Of 10 crystals of space group I4/mmm, one with a density of 7.738 g/cm³, within 0.100 g/cm³, is sought. Each candidate is calculated in turn with RPBE in VASP.

Each candidate, with its mean atomic mass, which is already known:

```
candidate,mean atomic mass (u)
MoSi2,50.7
Ba2IrO4,75.8
BaO2,56.4
LaRu2P2,80.6
Sb,121.8
Ga,69.7
SiO2,20.0
WSi2,80.0
In,114.8
Cu3O2,44.5
```

Earlier results for crystals of space group I4/mmm show that those with a higher mean atomic mass mostly have a higher density. This guides the choice among the candidates.

First, WSi2. Result: 9.613 g/cm³.

Too high. Next candidate, lower in mean atomic mass: MoSi2 (50.7 u), with 6.133 g/cm³.

Estimate (straight line, last two results): mean atomic mass of 64.2 u. Remaining candidate closest to it: Ga, 69.7 u. Result: 5.877 g/cm³.

With Ga, the result moved away from the target. The rule of thumb fails here, so mean atomic mass is not the only factor. The search continues. Since the last result is too low, the next candidate has a higher mean atomic mass: Ba2IrO4, at 75.8 u, giving 7.684 g/cm³.

This meets the target of 7.738 g/cm³, so the search ends with this crystal.